We search for the strain along [001] under uniaxial stress that brings the transverse strain of GaInSbN (Pmc2_1) to -0.532 % within 0.060 %, using r2SCAN in the unnamed code. Runs are available at -2, -1, +1 and +2 % and at no other setting.

A first calculation at -1 % gives 0.327 %. The value so far is too high. Since a crystal that is stretched in one direction usually shrinks across it, the search moves to +2 %, which gives -0.569 %. With this the search reaches -0.532 % within the tolerance and stops.